Sought: the pressure at which CaMg2Sb2 (P-3m1) has a lattice parameter c of 7.4191 Å, within 0.0100 Å. Calculations with PBEsol in VASP. Calculations can be run at 0, 1, 2 and 3 GPa and at no other settings.

Run 1 at 0 GPa: 7.4631 Å. Current value: too high. Because pressure usually shortens the lattice parameters, the search moves to 2 GPa and obtains 7.3296 Å. The last two runs, joined by a straight line, put the target near 0.7 GPa. At 1 GPa, the closest setting available: 7.3933 Å. Neither 0 GPa nor 1 GPa, the two settings whose results enclose 7.4191 Å, is within tolerance. 1 GPa is closer, giving 7.3933 Å. A straight line between them places the target at approximately 0.6 GPa.